Target: a band gap of 2.21 eV, within 0.09 eV. Candidates: 11 crystals that contain gallium. Each is calculated in turn with HSE06 in VASP. Structures were not relaxed in this step. They had been relaxed beforehand with r2SCAN.

The candidates and their known mean atomic masses are as follows.

| candidate | structure | mean atomic mass (u) |
|---|---|---|
| VGaSe2 | R-3m | 69.7 |
| Al2GaAg3O6 | C2/m | 45.3 |
| GaIn4Sb3As2 | Cm | 104.4 |
| Al3Ga2P5 | R3m | 37.5 |
| AlGa4In3Sb8 | Pm | 101.5 |
| Ga2Pd | antifluorite | 82.0 |
| GaInCu2S4 | I-42m | 55.0 |
| GaIn2BSb4 | Pm | 99.7 |
| AlGaRh2 | Heusler | 75.6 |
| Ga5InAs6 | P3m1 | 76.1 |
| Sc2GaInS6 | P-6m2 | 46.7 |

Earlier results cover crystals that contain gallium. Within this group, the band gap is mostly smaller when the mean atomic mass is higher. This trend guides the next choice.

VGaSe2 is calculated first. It gives 0.00 eV.

The result falls short. The search moves to a lower mean atomic mass. The candidate is Al3Ga2P5, at 37.5 u. The result is 2.26 eV.

The tolerance is met. This crystal is the result of the search.